We search for the biaxial strain in the (001) plane that brings the density of YNbO4 (P2_1) to 5.55 g/cm³ ± 0.01 g/cm³. All runs use PET-OMat-S in UPET. Only the settings -3, -2, -1 and 0 % can be used.

The search begins at 0 %, which gives 5.48 g/cm³. The current result is too low. It is known that stretching a crystal usually lowers its density. This points to -2 %, which gives 5.61 g/cm³. A straight line through the last two runs reaches the target at about -1.1 %. The nearest available setting is -1 %. It gives 5.55 g/cm³. This value is within the tolerance of the target. The search took three runs in total.

The following table gives every run in sequence.

| strain (%) | density (g/cm³) |
|---|---|
| 0 | 5.48 |
| -2 | 5.61 |
| -1 | 5.55 |